**Locating the wanted longitudinal speed of sound among crystals of two elements**

The search covers 13 crystals of two elements and looks for a longitudinal speed of sound of 2.72 km/s within 0.20 km/s. Each candidate is calculated in turn with r2SCAN+D3(BJ) in GPAW. Each candidate is listed with its known mean atomic mass:

```
candidate	mean atomic mass (u)
TiSe2 (Pa-3)	69
AgCl (rock salt)	72
Li3P (Fm-3m)	13
CdSe (rock salt)	96
Li2Te (antifluorite)	47
NaH (rock salt)	12
CsI (CsCl type)	130
HfTe2 (Pa-3)	145
ZnSe (wurtzite)	72
InP (zinc blende)	73
NaF (rock salt)	21
TiS2 (Pa-3)	37
SrB6 (Pm-3m)	22
```

In earlier results on crystals of two elements, mean atomic masses and longitudinal speeds of sound mostly move in opposite directions, a higher mean atomic mass going with a lower longitudinal speed of sound. The search relies on this. The first candidate is InP, with a longitudinal speed of sound of 4.96 km/s. Since the value is too high, the next candidate is CsI, whose mean atomic mass is higher (130 u). Result: 2.33 km/s. This is too low, so the next candidate has a lower mean atomic mass: CdSe, with 96 u. It gives 4.16 km/s. After three runs, the search stops with no crystal found. The results and the guiding rule place the required mean atomic mass between 96 u and 130 u. None of the remaining candidates lies there, and the nearest value obtained is 2.33 km/s, for CsI.